Among 13 crystals of space group P3m1, we want one whose density comes to 5.55 g/cm³, within 0.20 g/cm³. Calculations run one candidate at a time with r2SCAN+D3(BJ) in GPAW. Below is the mean atomic mass for all candidates, known before the search starts.

| candidate | mean atomic mass (u) |
|---|---|
| TaPt2Te3Se3 | 132.31 |
| TaMoTe2Se2 | 115.01 |
| AlGaTe2 | 87.98 |
| Hg2TeSe | 151.94 |
| ZnCd2Te2S | 96.24 |
| GaInSbP | 84.32 |
| LaAlTe3 | 109.74 |
| MgSiSb2 | 73.98 |
| ZrHfTeSe3 | 105.70 |
| AlGa2N3 | 34.74 |
| TaGe2Sb | 111.99 |
| In2TeSe | 109.05 |
| Al3GaAs2P2 | 45.31 |

Among crystals of space group P3m1, a higher mean atomic mass has mostly gone with a higher density in earlier results. We use that to guide the choice.

1. To start, we calculate GaInSbP and get 5.22 g/cm³.
2. That is too low, so a crystal with a higher mean atomic mass is next: AlGaTe2, whose mean atomic mass is 87.98 u. It gives 4.77 g/cm³.
3. The result for AlGaTe2 moved away from the target, against the rule of thumb, so the mean atomic mass is clearly not all that counts. We carry on with the search. To bring the value up toward the target, we pick a crystal with a higher mean atomic mass, namely ZrHfTeSe3 with 105.70 u. It yields 6.60 g/cm³.
4. Drawing a straight line through the last two points, the target should sit at a mean atomic mass near 95.53 u. The closest remaining candidate is ZnCd2Te2S at 96.24 u, which gives 5.51 g/cm³.

With that, the crystal we were after is found, after four runs.